Here's the question. At what biaxial strain in the (0001) plane does the in-plane stress of WSeS (P-3m1) reach -3.076 GPa, within 0.500 GPa? We answer it with PBE+D3(BJ) calculations in VASP 6.6.1. The choices are -2, -1, +1 and +2 %. Those are the only settings we can run.

At -2 %, the result is -5.756 GPa. That's our starting point. Our value is too low. Because more stretching needs more tensile stress, the next step is -1 %. It gives -2.766 GPa. That is inside the tolerance. We end the search after two runs.